The task is to find a pressure for Cs2CaSnBr6 (P4/mmm). At that pressure, the minimum direct gap should be 1.425 eV, within 0.020 eV. Calculations with MS2 in VASP answer this. These calculations used fixed structures. They had been relaxed earlier with PBE. The settings at which a calculation may be performed are restricted to 0, 0.5, 1 and 2 GPa.

Start at 1 GPa. The result is 1.240 eV. The value is below the target. The direction is not yet known. A second run at 0 GPa gives 1.418 eV. This result is within the tolerance. In total the search used two runs.